**Matching a target density within a set of crystals that contain arsenic**

Which of 9 crystals that contain arsenic has a density of 4.28 g/cm³, within 0.10 g/cm³? To find out, we calculate the density for one candidate after another with SevenNet-0 in SevenNet 0.13.0.

Below, each candidate is shown with its mean atomic mass, known beforehand.

| candidate | mean atomic mass (u) |
|---|---|
| Sr2Ca2As2O (Imm2) | 60.18 |
| ZrNi4As2 (P4_2/mnm) | 67.98 |
| La2GaPd2As (Imm2) | 105.88 |
| AlIn2Sb2As (Cm) | 95.84 |
| Zn2Sn2SbAsP2 (P1) | 78.35 |
| TiAs (P6_3/mmc) | 61.39 |
| RbFe2As2 (I4/mmm) | 69.40 |
| Al2InSb2As (P3m1) | 81.20 |
| Al4AsP3 (P-43m) | 34.47 |

Earlier results for crystals that contain arsenic show that those with a higher mean atomic mass mostly have a higher density, and this guides which candidate to try next. The search begins with TiAs, at 5.83 g/cm³. That is too high, so a crystal with a lower mean atomic mass is next: Al4AsP3, whose mean atomic mass is 34.47 u. It gives 2.67 g/cm³. Below target. The next choice is Sr2Ca2As2O, with a higher mean atomic mass of 60.18 u. Its result is 3.90 g/cm³. The search ends here without a match. Going by the results so far and the rule that guided the search, the crystal we are after should have a mean atomic mass between 60.18 u and 61.39 u, but none of the candidates we have not yet tried falls in that range. The closest result came from Sr2Ca2As2O, at 3.90 g/cm³.